Among 13 crystals of space group R-3m that contain nitrogen, one with a band gap of 1.9 eV ± 0.1 eV is sought. Each candidate is calculated in turn, using mBJ in VASP. Structures: relaxed with PBEsol prior to these calculations.

Candidates, with mean atomic mass as already known:

```
candidate  mean atomic mass (u)
ZnGeN2                    41.51
Si5GeN8                   23.22
GaInN2                    53.14
CdCN2                     38.11
Hf5SiN8                   73.76
SrCN2                     31.91
GaAlN2                    31.18
SiGe5N8                   35.95
Sc2AlInN4                 35.97
YSc2Ga2N5                 38.83
HfGe5N8                   46.69
ScInN2                    46.95
Sr2IN                     79.04
```

For crystals of space group R-3m that contain nitrogen, earlier results indicate that band gaps mostly fall as mean atomic masses rise. Candidates are chosen accordingly. Candidate 1, Sc2AlInN4: band gap 2.3 eV. Too high. Next is ZnGeN2, with the higher mean atomic mass of 41.51 u, giving 2.2 eV. The last two results, joined by a straight line, place the target near a mean atomic mass of 58.13 u. GaInN2, with 53.14 u, is closest of those left. Result: 1.9 eV. This crystal satisfies the search for 1.9 eV. Total: three runs.